### Search over pressure for a target Drude plasma energy in Pd (fcc)

This search aimed to find the pressure that brings the Drude plasma energy of Pd (fcc) to 7.908 eV, within 0.030 eV. All runs used PBE in FLEUR. We did not relax the structures again. They had been relaxed earlier with PBEsol. Runs were only possible at 0, 5, 10, 15 and 20 GPa.

The search began at 10 GPa. The result was 7.762 eV. Too low. With only one point the direction was unclear, so we ran a second calculation at 5 GPa, which gave 7.599 eV. Drawing a straight line through the last two results put the target near 14.5 GPa. The closest setting we could use was 15 GPa. It gave 7.920 eV. With that, the target was met and the search was closed.